This memo tracks a search on ZnSiN2 (Pna2_1). The pressure is varied until the minimum direct gap is 4.39 eV within 0.03 eV. All runs use LDA in VASP. The calculations cover 0, 5, 10, 15 and 20 GPa. No other settings are available.

At 10 GPa, the first calculation gives 4.14 eV.

Below target. We try 0 GPa to learn which way to move. It gives 3.85 eV.

The last two points, joined by a straight line, hit the target near 18.6 GPa. Next run: 20 GPa. Result: 4.38 eV.

The result is close enough to 4.39 eV. The search ends here, after three runs.

For reference, each run is listed below in sequence.

```
pressure (GPa)  minimum direct gap (eV)
10                                 4.14
0                                  3.85
20                                 4.38
```